Calculations with PET-OMat-S, done in UPET 0.3.1, are used to find the strain along [0001] under uniaxial stress at which the transverse strain of AlGa3Sb4 (R3m) comes to -0.340 %, within a tolerance of 0.040 %. For reference, the available settings are -2, -1, +1 and +2 %, and no others.

A first run is made at +1 %. The result is -0.174 %.

The current value is too high. From physics, a crystal that is stretched in one direction usually shrinks across it, so the search steps to +2 %. This gives -0.334 %. The result meets the target within the tolerance, which ends the search after two runs.